Target: a density of states near the Fermi level of 0.432 states/eV per atom, within 0.010 states/eV per atom, among 14 crystals of space group I4mm. Candidates are run one by one with PBEsol in CP2K. Earlier calculations give the following volume per atom for the candidates.

| candidate | volume per atom (Å³) |
|---|---|
| SrPtSi3 | 18.287 |
| VW2Si3Ge3 | 14.106 |
| HfW2Si3Ge3 | 15.092 |
| NbW2Si3Ge3 | 14.708 |
| TaVS5 | 31.015 |
| LaIrPb3 | 28.123 |
| SrPtSn3 | 26.853 |
| HfWSe5 | 39.759 |
| TaSiGe | 15.387 |
| ZrWSe5 | 40.507 |
| BaIn2AgIr | 24.819 |
| LaCo2SiGe | 16.315 |
| CeCuPbO4 | 14.363 |
| TaW2Si3Ge3 | 14.662 |

The choice is guided by earlier results for crystals of space group I4mm: where the volume per atom is larger, the density of states near the Fermi level is mostly higher as well.

Calculated first, SrPtSi3 has a density of states near the Fermi level of 0.286 states/eV per atom.

That is too low, so a crystal with a larger volume per atom is next: SrPtSn3, at 26.853 Å³. It gives 0.341 states/eV per atom.

Below the target. A larger volume per atom is tried with TaVS5 (31.015 Å³), which gives 0.572 states/eV per atom.

The last two results, on a straight line, call for a volume per atom near 28.493 Å³. LaIrPb3 comes closest with 28.123 Å³ and gives 0.355 states/eV per atom.

No match found. The expected volume per atom runs from 28.123 Å³ to 31.015 Å³, based on the results so far and the search rule. No untried candidate lies in this interval. The nearest result was that of LaIrPb3, at 0.355 states/eV per atom.